The question is at which biaxial strain in the (0001) plane the maximum zone-centre phonon frequency without LO shift of InN (wurtzite) reaches 547.15 cm⁻¹, within 1.00 cm⁻¹. This can be answered with calculations using PET-OMat-S in UPET 0.3.1. Of all the settings one might want, only -1.2, 0, +1.2 and +2.4 % can actually be computed.

A first run at +1.2 % comes out at 528.60 cm⁻¹.

The result falls short of the target, but one point gives no direction. A run at −1.2 % gives 546.75 cm⁻¹. So −1.2 % does the job, giving 546.75 cm⁻¹. That took two runs altogether.